I looked for the pressure at which the mean nearest-neighbour distance of Ti2AlN (P6_3/mmc) comes to 2.220 Å, within 0.003 Å, using PBE in VASP. We can only run the calculations at 0, 5, 10 and 15 GPa.

Run one, at 0 GPa: 2.273 Å. The value so far is too high. Since pressure usually brings the atoms closer together, the next run was 10 GPa, which gave 2.235 Å. Drawing a straight line through the last two results puts the target near 13.9 GPa. I ran the nearest setting, 15 GPa, and got 2.219 Å. That is within the tolerance of the target, so the search ends here.